Finding the thickness of a hydrogen-capped film with (110) faces that gives SiC (zinc blende) the wanted ionisation energy

At which thickness of a hydrogen-capped film with (110) faces does the ionisation energy of SiC (zinc blende) reach 6.080 eV, within 0.008 eV? We answer this with PBE0@PBE calculations in GPAW. The crystal structures used here are relaxed beforehand with PBEsol. We pick the answer from 4.6, 6.2, 7.7 and 9.2 Å, because those are the only settings we can run.

We begin with 6.2 Å, which gives 6.153 eV.

This is too high, and one run does not show which way to go, so we try 7.7 Å next. It gives 6.099 eV.

Since the last step helps but is too small, we go on to 9.2 Å and obtain 6.077 eV.

That hits the target. The search ends at 9.2 Å with 6.077 eV, after three runs.